Out of 10 crystals of space group R3m, we wanted the one whose minimum direct gap is 1.622 eV, give or take 0.070 eV. Each candidate was calculated in turn with BLYP, using SIESTA 5.4.2. The crystal structures themselves had been relaxed beforehand with a different method, r2SCAN.

Before starting, we already had the mean atomic mass for all candidates, given in the following table.

| candidate | mean atomic mass (u) |
|---|---|
| GaAlAs2 | 62 |
| Mg4Zn3O7 | 29 |
| B2SbP | 44 |
| B2SbAs | 55 |
| Ga3In2N5 | 51 |
| ZrHf2GeO8 | 54 |
| ZrHf2TiO8 | 52 |
| ScGe3H3O6 | 28 |
| Cd5Se2S3 | 82 |
| SiC | 20 |

A helpful pattern from earlier work on crystals of space group R3m is that those with a higher mean atomic mass mostly have a smaller minimum direct gap. We can use that to decide which candidate to try.

The search begins with Cd5Se2S3. Its minimum direct gap is 0.847 eV. The value is too low. Going to a lower mean atomic mass leads to GaAlAs2 at 62 u, which gives 1.009 eV. That is too low, so the next candidate should have a lower mean atomic mass: Ga3In2N5, with a mean atomic mass of 51 u. It gives 0.347 eV. The result for Ga3In2N5 moved away from the target, against the rule of thumb, so the mean atomic mass is not all that counts. The search goes on. Since the value falls short, the next candidate is ScGe3H3O6, whose mean atomic mass of 28 u is lower. The result is 2.377 eV. The last two results, joined by a straight line, reach the target at a mean atomic mass near 37 u. B2SbP is the nearest remaining candidate, at 44 u, and comes out at 1.649 eV. That is close enough to 1.622 eV, so the search stops with this crystal.